Finding a specified longitudinal speed of sound among crystals that contain cadmium

We look for a crystal among 11 crystals that contain cadmium whose longitudinal speed of sound is 3.9 km/s, to within 0.1 km/s. Each candidate is calculated separately with Stillinger-Weber, using LAMMPS. The following table gives, for each candidate, the mean nearest-neighbour distance as found in earlier calculations.

```
candidate,structure,mean nearest-neighbour distance (Å)
Cd2TeS,I-42d,2.61
Zn6Cd2TeSeS6,Pm,2.40
Zn2Cd2HgS5,R3m,2.41
Cd2TeS,R3m,2.61
ZnCd2Te3,Pm,2.71
Zn3CdTeSeS2,Cm,2.44
Cd5Te3SeS,Pm,2.66
Cd6Te5S,P-4m2,2.75
Zn4CdTeSe4,R3m,2.50
Cd3Hg3Te3SeS2,Cm,2.62
Cd4TeSeS2,Cm,2.58
```

Earlier results for crystals that contain cadmium show that those with a larger mean nearest-neighbour distance mostly have a lower longitudinal speed of sound. This guides the choice of the next candidate.

The first candidate is Zn3CdTeSeS2. Its longitudinal speed of sound comes out as 4.9 km/s. The value exceeds the target. A candidate with a larger mean nearest-neighbour distance is Cd3Hg3Te3SeS2 (2.62 Å), and its result is 3.4 km/s. Linear estimate from the last two points: a mean nearest-neighbour distance of about 2.56 Å. The closest remaining candidate is Cd4TeSeS2, at 2.58 Å, and it yields 4.2 km/s. We are above the target and go to a larger mean nearest-neighbour distance: the calculation for Cd2TeS (I-42d), with a mean nearest-neighbour distance of 2.61 Å, yields 3.9 km/s. That meets the target of 3.9 km/s, so the search stops with this crystal.